Matching a target density within a set of crystals of space group R3m that contain carbon

Which of 12 crystals of space group R3m that contain carbon has a density of 12.763 g/cm³, within 0.300 g/cm³? We calculate the density with PBEsol in VASP, one candidate at a time.

The table below gives the mean atomic mass of all candidates. These values are known beforehand.

```
candidate  mean atomic mass (u)
TaWSiC                      101
Hf6NbC4N3                    90
VGaGeC                       51
ZrSi3C4                      28
Ru4GeC3                      64
Si6GeC7                      23
Si6SnC7                      27
Nb2Si3C5                     33
ZrMoSiC                      57
Ta2Nb2VC5                    66
HfNbC                        94
Si6PbC7                      33
```

In crystals of space group R3m that contain carbon, mean atomic mass and density mostly rise together: a higher mean atomic mass goes with a higher density. Earlier results show this, and we use it here.

We calculate Si6GeC7 first. It gives 3.651 g/cm³.

Too low. We move to a higher mean atomic mass and pick HfNbC, whose mean atomic mass is 94 u. This gives 10.596 g/cm³.

Since the result is too low, we choose a crystal with a higher mean atomic mass. This is TaWSiC, at 101 u. Its result is 12.608 g/cm³.

This crystal meets the target of 12.763 g/cm³. The search ends after three runs.